Calculations with SevenNet-l3i5 in SevenNet 0.13.0 are used to find at which strain along [001] under uniaxial stress the uniaxial stress of MnFe6Co (P4/mmm) comes to 0.437 GPa, within 0.060 GPa. Runs could be performed at -1.5, -0.75, +0.75 and +1.5 % and at no other settings.

The search begins at -1.5 %, which gives -0.699 GPa.
The value so far was too low. Since more stretching needs more tensile stress, the next run moved to +0.75 %, which gave 0.232 GPa.
On a straight line through the two latest results, the target falls at about +1.25 %, and the run at +1.5 %, the nearest available setting, gives 0.422 GPa.
That result is within the tolerance, and no further runs were needed.